We sought the strain along [001] under uniaxial stress at which the band gap of HfO2 (P4_2/nmc) reaches 6.53 eV, within 0.01 eV, using HSE06@PBE calculations in GPAW. The calculations used structures that had previously been relaxed with PBEsol. Runs can be performed at -1.5, 0, +1.5 and +3 %, and at no other setting.

The starting point was -1.5 %, which gave 6.41 eV. At the end of the range, the first run fell short of the target. This leaves only settings on one side as candidates. We therefore turn to +1.5 %. It gives 6.51 eV. The last run approached the target but did not reach it. The next run, further along at +3 %, yielded 6.53 eV. This lies within the tolerance of the target value. No further runs are needed.